# Target in-plane stress of Zn3TeSeS (P3m1): scan over biaxial strain in the (0001) plane

We searched for the biaxial strain in the (0001) plane that brought the in-plane stress of Zn3TeSeS (P3m1) to -0.7 GPa, within 0.2 GPa, using PET-OMat-S calculations in UPET 0.3.1. Runs could be carried out only at -1.5, -0.75, +0.75 and +1.5 %.

A first run was made at +0.75 %. It gave 0.8 GPa. The next setting followed from physics: more stretching needs more tensile stress. As the value was too high, we ran -1.5 %, which gave -1.7 GPa.

From the last two runs, a linear estimate placed the target near -0.60 %. We used the closest available setting, -0.75 %, and obtained -0.8 GPa. With this result inside the tolerance, the search was complete after three runs.

The following table records every run, in the sequence in which it was done.

```json
[
  {"strain (%)": 0.75, "in-plane stress (GPa)": 0.8},
  {"strain (%)": -1.5, "in-plane stress (GPa)": -1.7},
  {"strain (%)": -0.75, "in-plane stress (GPa)": -0.8}
]
```